# Identification of a crystal with a prescribed band gap among crystals that contain oxygen

Which of 11 crystals that contain oxygen has a band gap of 3.72 eV, to within 0.20 eV, is determined by calculating one candidate after another with HSE06@PBE in GPAW 26.7.0. All calculations were performed on structures previously relaxed with PBEsol. Known values of the mean atomic mass are collected for every candidate in the table below.

```
candidate           mean atomic mass (u)
LuBi2BrO4 (P4/mmm)                  92.1
LiNbO3 (P4mm)                       29.6
Sr3CaO4 (Pm-3m)                     45.9
Hf2ZnHgO6 (R3)                      71.9
Zr2N2O (Cm)                         45.3
Al3NO3 (R-3m)                       20.4
WTeO6 (P4mm)                        50.9
MgIn2GeO6 (R3)                      42.3
Na2SO4 (Fddd)                       20.3
KLaHf2O6 (P4/mmm)                   63.1
MgSiO3 (R3c)                        20.1
```

Among crystals that contain oxygen, earlier results indicate that the band gap is mostly smaller where the mean atomic mass is higher. This trend was used in selecting candidates.

1. The calculation for Zr2N2O, chosen as the first candidate, gives 2.92 eV.
2. This result is too low, so a crystal with a lower mean atomic mass is taken next: LiNbO3, with a mean atomic mass of 29.6 u. It gives 3.83 eV.

As this value lies within the tolerance of the target, the search among the crystals was concluded with this candidate.